The task is to find the thickness of a hydrogen-capped film with (110) faces at which SiGe (zinc blende) has a band gap of 1.58 eV, within 0.03 eV. The calculations are carried out with HSE06@PBE in GPAW. Before these calculations, all structures were relaxed using r2SCAN. Calculations can only be run at the following settings: 5.9, 7.9, 9.8 and 11.8 Å.

A first run at 5.9 Å yields 2.17 eV. At the extreme setting the value is too high. With no setting further out to try, the search has to continue on the opposite side, and 9.8 Å is the next candidate. Its result is 1.67 eV.

That moved the value the right way, though not far enough. Going further, to 11.8 Å, gives 1.57 eV. This result is close enough to the target, so no further runs are needed.